We have been working through 14 crystals of space group P4/mmm to find one with a mean nearest-neighbour distance of 2.1298 Å, within 0.0500 Å, by calculating the mean nearest-neighbour distance of each candidate in turn with PET-MAD-S 1.6 in UPET. The table below gives the mean atomic mass of each candidate, which was known before the search began.

```
candidate	mean atomic mass (u)
SnPbSe2	120.96
CdSnTeSe	109.42
YInN2	57.94
MgZn3Sb2S	70.86
Cu4BN2Cl	41.06
K2PdCl4	46.63
NbGaPb2O6	67.30
NbMo5	95.44
CsRbCl2	72.32
TaNbGe2	104.78
CdPbCl4	76.90
Cu2RuMo	81.03
MoS2O9	25.34
MgZnO2	30.42
```

The selection was guided by the trend seen earlier for crystals of space group P4/mmm, in which a higher mean atomic mass mostly comes with a larger mean nearest-neighbour distance.

The first candidate was NbMo5, whose mean nearest-neighbour distance came out as 2.7402 Å. That was higher than wanted, so the search continued with YInN2, which has a lower mean atomic mass at 57.94 u. Its result was 2.3945 Å. From a linear estimate based on the last two results we expected the target near a mean atomic mass of 29.23 u, so we took MgZnO2, the closest remaining candidate at 30.42 u, and obtained 2.1185 Å. That matches the target of 2.1298 Å, and the search was complete.